For Al3NiPt (P3m1), the biaxial strain in the (11-20) plane is sought at which the mean nearest-neighbour distance equals 2.4341 Å within a tolerance of 0.0020 Å. The calculations are done with PBEsol in the unnamed code. Only the settings -1.5, -1, -0.5 and 0 % are available for the runs.

Starting at −1 %, the calculation gives 2.4472 Å.

With the value too high, the choice of the next setting follows from physics: stretching a crystal usually moves its atoms apart. The run at −1.5 % gives 2.4346 Å. This result is acceptable within the tolerance, which ends the search.